## Finding the share of W replaced by Mo that gives W2Te3Se (single layer) the wanted lattice parameter b

Goal: find the share of W replaced by Mo at which W2Te3Se (single layer) has a lattice parameter b of 6.099 Å, give or take 0.001 Å. Method: PBEsol in GPAW. The runs are limited to the following settings: 0, 25, 50, 75 and 100 %.

The first calculation, at 25 %, gives 6.096 Å. The value is below the target, but one run says nothing about the slope. A second run at 75 % gives 6.109 Å. The results at 25 % and 75 % bracket the target. The run at 50 %, which lies between them, gives 6.099 Å. That meets the target of 6.099 Å within the tolerance. The search is finished.

For reference, these are all the runs from this search, in the order they were carried out.

| share replaced (%) | b (Å) |
|---|---|
| 25 | 6.096 |
| 75 | 6.109 |
| 50 | 6.099 |